**A target mean nearest-neighbour distance among crystals that contain beryllium**

The target is a mean nearest-neighbour distance of 2.3814 Å, with a tolerance of 0.0300 Å. There are 13 crystals that contain beryllium to choose from. Each mean nearest-neighbour distance comes from a PBEsol calculation in VASP 6.6.1.

The table below gives the known mean atomic mass of every candidate.

| candidate | mean atomic mass (u) |
|---|---|
| ZnBeHg2 (P2_1) | 119 |
| BeAg2SnSe4 (I-42m) | 82 |
| Zn2BeSeS2 (I-4m2) | 47 |
| CaBe3O4 (P-62c) | 16 |
| BeCd2Te3 (P3m1) | 103 |
| BeCd2PbSe4 (Pmm2) | 95 |
| Be3Cd3SeS5 (P3m1) | 50 |
| ZnBeCdSe3 (P3m1) | 71 |
| Be2AlCuS4 (I-42m) | 30 |
| BeSe (rock salt) | 44 |
| MgBeO2 (P3m1) | 16 |
| VMnBe (Ama2) | 38 |
| ZnBeO2 (C2/m) | 27 |

The choice of candidate relies on earlier results for crystals that contain beryllium. In those results, the mean nearest-neighbour distance is mostly larger where the mean atomic mass is higher.

The first candidate is VMnBe. Its mean nearest-neighbour distance comes out as 2.3077 Å. This lies below the target. Next is Zn2BeSeS2, whose mean atomic mass is higher, at 47 u. Its result is 2.2522 Å. Zn2BeSeS2 did not follow the tendency. Its result is further from the target. The mean atomic mass is not the whole story, and the search goes on. To bring the value up, the next candidate has a higher mean atomic mass: ZnBeCdSe3 (71 u). It returns 2.3637 Å. This crystal meets the target. No further candidates were checked.